Determination of the strain along [11-20] under uniaxial stress that gave SrBi2O6 (P-31m) the wanted median optical transition energy

At which strain along [11-20] under uniaxial stress does the median optical transition energy of SrBi2O6 (P-31m) come to 7.475 eV, within 0.010 eV? r2SCAN calculations in VASP were used to find out. The calculations could be set up at 0, +1, +2 and +3 % and at no other settings.

The search started at 0 %, which gave 7.607 eV. The initial setting was at one end of the range, and the result was too high. All remaining candidates lay on one side of it. The next run used +2 % and gave 7.473 eV. That value lay within the tolerance, and the search was closed. Interpolation between the runs placed the exact value of 7.475 eV at about +1.97 %.